**Search over thickness of a hydrogen-capped film with (110) faces for a target band gap in SiC (zinc blende)**

To find the thickness of a hydrogen-capped film with (110) faces at which the band gap of SiC (zinc blende) comes to 2.627 eV within 0.040 eV, we ran rVV10 calculations in Quantum ESPRESSO. We did not relax the structures again. They had been relaxed earlier with PBEsol. Runs were only possible at 6.2, 9.2, 12.3 and 15.4 Å.

We started at 12.3 Å, which gave 2.003 eV.

The value fell short of the target. To find the direction, we added a run at 9.2 Å and obtained 2.199 eV.

This moved toward the target without reaching it, so we continued to 6.2 Å. The result was 2.603 eV.

That result met the target of 2.627 eV, and no further runs were made.

Below, the runs described so far are listed in the order they were carried out.

```json
[
  {"thickness (Å)": 12.3, "band gap (eV)": 2.003},
  {"thickness (Å)": 9.2, "band gap (eV)": 2.199},
  {"thickness (Å)": 6.2, "band gap (eV)": 2.603}
]
```